Goal: a change in volume per atom of -5.401 % for KLiBi2O6 (R32), within 0.300 %, by varying the pressure. All runs use PBEsol in VASP. Runs are possible only at 3, 6, 9 and 12 GPa.

Starting at 9 GPa, the result is -7.328 %. This is too low, and one run does not show which way to go, so a second run is made at 3 GPa. It gives -2.802 %.

Drawing a straight line through the last two runs puts the target at about 6.4 GPa. The run at 6 GPa, nearest to it, gives -5.206 %. With this result inside the tolerance, the search for -5.401 % is complete.